Which biaxial strain in the (11-20) plane brings the in-plane stress of SiO2 (P3_221) to 0.5 GPa within 0.1 GPa? Runs with non-SCC DFTB in DFTB+ 25.1 answer this. We can only run the calculations at -1.5, -0.75, +0.75 and +1.5 %.

At +1.5 %, the first run gives 1.1 GPa. The value so far is too high. Since more stretching needs more tensile stress, the next setting is +0.75 %. It gives 0.5 GPa. This is within the tolerance, so the search ends.